At which biaxial strain in the (0001) plane does the mean nearest-neighbour distance of GaS (P6_3/mmc) come to 2.3270 Å, within 0.0020 Å? We answer this with PBE+D3(BJ) calculations in the unnamed code. We can run the calculation at -1.5, 0, +1.5 and +3 %, and at no other setting.

We start at 0 %. The result is 2.3412 Å.

The value so far is too high. We know that stretching a crystal usually moves its atoms apart. The next setting is therefore -1.5 %. It gives 2.3261 Å.

That lies within the tolerance. The search took two runs.